Screening films that contain oxygen by electron affinity

We search 11 films that contain oxygen for one with an electron affinity of 5.542 eV within 0.100 eV, calculating the electron affinity with PBE in SIESTA for one candidate at a time. We use crystal structures that were previously relaxed with r2SCAN. The table below lists the band gap of each candidate from earlier calculations.

```
candidate          crystal structure    film  band gap (eV)
HfTiO4(100)                     Pmma   5.8 Å          2.287
MoPbO4(001)                   I4_1/a  12.0 Å          2.623
LaScAl2O6(100)                  Imm2   8.0 Å          3.059
MgSb2O6(100)                P4_2/mnm   9.5 Å          1.730
MgO(110)                 zinc blende  11.4 Å          2.945
LaY3O6(11-20)                   P3m1   7.4 Å          3.211
HfSnO4(010)                   P2_1/c   4.8 Å          2.405
ScAlO3(11-20)                    R3c   5.1 Å          3.573
KNO3(11-20)                      R3m   5.5 Å          3.311
HfSiO4(010)                     Cmmm  16.4 Å          1.409
MgZn3Cd2O6(10-10)               P31m  10.2 Å          1.245
```

In earlier results for films that contain oxygen, the electron affinity is mostly smaller where the band gap is larger. This guides which candidate we examine next.

The first candidate, MoPbO4(001), gives 4.182 eV.

Since the result is too low, the next candidate has a smaller band gap. For HfTiO4(100) (2.287 eV), we obtain 4.017 eV.

For HfTiO4(100), the value departs from the target instead of approaching it, so band gap only partly guides the choice. We proceed with further candidates. Being below the target, this points to a crystal with a smaller band gap, and HfSiO4(010), at 1.409 eV, yields 5.512 eV.

The result identifies this crystal as the one sought.